### Search over biaxial strain in the (001) plane for a target mean nearest-neighbour distance in ScNbSi2O8 (I-4m2)

At which biaxial strain in the (001) plane does the mean nearest-neighbour distance of ScNbSi2O8 (I-4m2) come to 1.7391 Å, within 0.0010 Å? This is determined by calculations with MACE-MPA-0 in MACE 0.3.16. The search is confined to 0, +1.2, +2.4 and +3.6 %, since runs are possible at these settings only.

Starting at 0 %, the result is 1.7205 Å. The result so far is too low, and stretching a crystal usually moves its atoms apart. On that basis the search continues with +1.2 %, which returns 1.7286 Å. Fitting a straight line to the last two results puts the target near +2.8 %. A run at +2.4 %, the nearest available setting, yields 1.7366 Å. Not far enough yet. At +3.6 %, further along, the value is 1.7423 Å. No available setting meets the target. Settings +2.4 % and +3.6 % are adjacent and bracket 1.7391 Å, yet both miss it by more than the tolerance. Closest result: +2.4 %, with 1.7366 Å. A straight line between the two results crosses the target near +2.9 %.